The question here is which of 11 films with (110) faces has a minimum direct gap of 2.838 eV, within 0.090 eV. The minimum direct gap is calculated one candidate at a time with LDA in CP2K.

Earlier calculations give the mean nearest-neighbour distance for every candidate, as shown in the following table.

```
candidate        crystal structure                    film  mean nearest-neighbour distance (Å)
Mg2ZnGeO4(110)                   –  8 Å, Ge at the surface                                2.075
ScAsO4(110)               I4_1/amd                   7.1 Å                                1.764
PbSnS2(110)                 P4/mmm                  11.8 Å                                2.600
ZnTe(110)              zinc blende                  12.8 Å                                2.578
InAgSe2(110)                 I-42d                   4.3 Å                                2.520
Ga2Cu2Te3S(110)                  –   8 Å, S at the surface                                2.395
GaP(110)               zinc blende                  11.5 Å                                2.321
TiO2(110)                 I4_1/amd                   5.3 Å                                1.799
GaCuTe2(110)                     –  8 Å, Te at the surface                                2.526
InBi(110)              zinc blende                   4.7 Å                                2.841
BP(110)                zinc blende                  16.0 Å                                1.924
```

For films with (110) faces, previous calculations suggest that a larger mean nearest-neighbour distance usually goes together with a smaller value of the minimum direct gap. The search made use of this trend.

The first candidate is PbSnS2(110), and its minimum direct gap comes out as 0.915 eV.

Since the result is below the target, a crystal with a smaller mean nearest-neighbour distance is chosen next. This is TiO2(110), whose mean nearest-neighbour distance is 1.799 Å, and it gives 2.815 eV.

The result is within the tolerance, which means this crystal is the answer, found after two runs.